The target was a band gap of 3.39 eV, within 0.20 eV, among 8 crystals that contain calcium. Each candidate was calculated separately with r2SCAN in GPAW.

The candidates and their known values of mean atomic mass were as follows.

| candidate | structure | mean atomic mass (u) |
|---|---|---|
| CaZrAl2O6 | R32 | 28.13 |
| Ca2CuCl2O2 | I4/mmm | 35.23 |
| Ba3CaRu2S9 | P-3m1 | 62.85 |
| K2CaC2O6 | R-3m | 21.66 |
| Ca2SnO4 | Pbam | 37.55 |
| CaSiGe | R3m | 46.93 |
| Ca4CCl4 | I4/mmm | 34.90 |
| BaCaCoWO6 | F-43m | 51.62 |

For crystals that contain calcium, earlier results showed that the band gap was mostly smaller where the mean atomic mass was higher. The search made use of this.

1. The first candidate, Ba3CaRu2S9, gave a band gap of 0.00 eV.
2. This was too low, so a crystal with a lower mean atomic mass came next: Ca2SnO4, with 37.55 u. It gave 3.49 eV.

With this result, the crystal that had been sought was found after two runs.